For 8 crystals of space group Cm that contain arsenic, the volume per atom is not yet known. The crystal that reaches 23.8 Å³, within 0.3 Å³, is located by calculating the candidates successively with PET-MAD-S 1.6 in UPET 0.3.1.

The mean atomic mass is already known for each candidate and is listed below:

| candidate | mean atomic mass (u) |
|---|---|
| Al3Ga2InAs6 | 65 |
| SrHfAs6 | 89 |
| GaIn5As3P3 | 80 |
| Al5Ga3As4N4 | 44 |
| In4AsP3 | 78 |
| Al3B5As8 | 46 |
| Al3Ga3As2P4 | 47 |
| Al2GaSb2As5 | 74 |

Within crystals of space group Cm that contain arsenic, earlier calculations show that a larger volume per atom mostly accompanies a higher mean atomic mass. Candidates are chosen with this in mind.

The search begins with In4AsP3. Its volume per atom is calculated to be 26.4 Å³.

Being too high, this result points to a crystal with a lower mean atomic mass. The choice falls on Al3Ga2InAs6 (65 u), which yields 23.7 Å³.

The search thus ends with this crystal, whose value matches the target of 23.8 Å³ within the tolerance.